For YSc2In3N6 (P3m1), we look for the biaxial strain in the (0001) plane that brings the minimum direct gap to 1.538 eV, allowing a tolerance of 0.009 eV. Each run is a PBEsol calculation in SIESTA. Only the following settings can be computed: -1, 0, +1 and +2 %.

We start with 0 % and obtain 1.566 eV. Since the result is too high and one run does not show which way to move, a second run follows at +2 %. It yields 1.467 eV. Fitting a straight line to the last two points, we expect the target at roughly +0.6 %. The closest available choice, +1 %, yields 1.522 eV. Since the neighbouring settings 0 % and +1 % give results on either side of the target of 1.538 eV, and both fall outside the tolerance, the search cannot succeed with the settings available. The nearer result belongs to +1 %, at 1.522 eV. Linear interpolation between the two suggests a setting of about +0.6 %.

Let us collect the runs from this section in one table, keeping the order in which they were done.

| strain (%) | minimum direct gap (eV) |
|---|---|
| 0 | 1.566 |
| 2 | 1.467 |
| 1 | 1.522 |